Target mean nearest-neighbour distance of Rh (fcc) and the corresponding pressure

The question is at which pressure the mean nearest-neighbour distance of Rh (fcc) comes to 2.6632 Å, within 0.0020 Å. It was answered by calculations with r2SCAN using the unnamed code. Runs are restricted to the settings 0, 4, 8 and 12 GPa.

The first run, at 0 GPa, gave 2.6868 Å. Because pressure usually brings the atoms closer together, a value that is too high indicates on which side the next setting should lie. Accordingly, 4 GPa was tried, with a result of 2.6745 Å. According to a straight line through the two latest results, the target lies at about 7.7 GPa. At 8 GPa, the nearest possible setting, 2.6632 Å was obtained. As this falls within the tolerance, no further settings were examined.

All runs are summarized below in chronological order.

| pressure (GPa) | mean nearest-neighbour distance (Å) |
|---|---|
| 0 | 2.6868 |
| 4 | 2.6745 |
| 8 | 2.6632 |